To find a crystal among 12 crystals that contain oxygen whose mean nearest-neighbour distance is 2.074 Å, within 0.020 Å, we run r2SCAN calculations in the unnamed plane-wave code for one candidate at a time. The following table gives the known mean atomic mass for every candidate.

```
candidate           mean atomic mass (u)
Lu2O3 (P-3m1)                      79.59
PrO2 (fluorite)                    57.64
CaHfAl2O6 (P4/mmm)                 36.85
BaSrRu2O6 (Amm2)                   52.31
RbCOF3 (P2_1/c)                    28.41
MgSiO3 (Cmcm)                      20.08
Ba2ZrPdO6 (Fm-3m)                  56.83
Ba2NiMoO6 (Fm-3m)                  52.53
SrZr2PbO6 (P4/mmm)                 57.33
Zn5CdS3O3 (P3m1)                   48.62
LaYAl2O6 (Imm2)                    37.78
Na6SO5 (P3)                        20.83
```

Since earlier results for crystals that contain oxygen show that a higher mean atomic mass mostly goes with a larger mean nearest-neighbour distance, this trend serves as a guide in the search.

1. Starting with Na6SO5, we obtain 1.948 Å.
2. The result is too low. Following the rule of thumb, we pick RbCOF3, which has a higher mean atomic mass of 28.41 u, and obtain 1.595 Å.
3. Against expectation, RbCOF3 moved away from the target, a reminder that the mean atomic mass is only a rough guide. Since the result is too low, we move to Lu2O3, whose mean atomic mass of 79.59 u is higher. Its result is 2.218 Å.
4. This is too high, so we turn to a crystal with a lower mean atomic mass: SrZr2PbO6, with 57.33 u. It gives 2.244 Å.
5. The result for SrZr2PbO6 moved away from the target, against the rule of thumb, so the mean atomic mass is evidently not all that matters. Being above the target, this points to a lower mean atomic mass, so we try LaYAl2O6 at 37.78 u. It yields 1.984 Å.
6. A linear estimate from the last two results suggests a mean atomic mass near 44.55 u. The closest remaining candidate is Zn5CdS3O3, at 48.62 u, which yields 2.082 Å.

This is the crystal we wanted, and the search ended after six runs.